Which of 8 crystals with the cubic perovskite structure has a density of 4.6 g/cm³, within 0.1 g/cm³? We calculate the density candidate by candidate with MS-B86bl in VASP.

The candidates and their known mean atomic mass are:

<table>
<tr><th>candidate</th><th>mean atomic mass (u)</th></tr>
<tr><td>BaPbO3</td><td>78.5</td></tr>
<tr><td>CsCdF3</td><td>60.5</td></tr>
<tr><td>KCdF3</td><td>41.7</td></tr>
<tr><td>BaSnO3</td><td>60.8</td></tr>
<tr><td>NaCdF3</td><td>38.5</td></tr>
<tr><td>BaRuO3</td><td>57.3</td></tr>
<tr><td>RbCdF3</td><td>51.0</td></tr>
<tr><td>BaNbO3</td><td>55.6</td></tr>
</table>

Earlier results indicate that, among crystals with the cubic perovskite structure, the density is mostly higher when the mean atomic mass is higher. We let this guide the search.

We begin with NaCdF3 and find 3.6 g/cm³. Since the result is too low, we go to a higher mean atomic mass: KCdF3, at 41.7 u, gives 3.8 g/cm³. The last two results define a line that meets the target at a mean atomic mass of roughly 54.5 u. We choose BaNbO3, with 55.6 u, and get 6.6 g/cm³. Since the result is too high, we go to a lower mean atomic mass: RbCdF3, at 51.0 u, gives 4.6 g/cm³. This crystal is the one the search looks for, and the search ends after four runs.